At what strain along [010] under uniaxial stress is the volume per atom of CdAg2SiSe2S2 (C2) equal to 24.140 Å³, within 0.007 Å³? HSE06 calculations in VASP 6.6.1 give the answer. The available settings are -1.6, -0.8, 0, +0.8 and +1.6 %, and no others can be run.

The first run, at 0 %, gives 24.066 Å³. The value so far is too low. Since stretching a crystal usually gives it more volume, the next setting is +0.8 %. It gives 24.108 Å³.

A linear estimate from the last two runs puts the target near +1.41 %. The closest setting, +1.6 %, gives 24.138 Å³. This meets the target of 24.140 Å³: +1.6 % gives 24.138 Å³.